The volume per atom of MgSiO3 (R-3) is to be brought to 9.322 Å³, within 0.010 Å³, by varying the strain along [0001] under uniaxial stress. Each run is a rigid-ion Morse calculation in LAMMPS. Runs are possible only at the following settings: -2, -1, 0, +1 and +2 %.

A first run at +2 % yields 9.387 Å³.

So far the value is too high, and stretching a crystal usually gives it more volume. Hence the next run uses +1 %. Result: 9.321 Å³.

The target is met at +1 % (9.321 Å³) after two runs.

By interpolation, the setting for exactly 9.322 Å³ is about +1.02 %.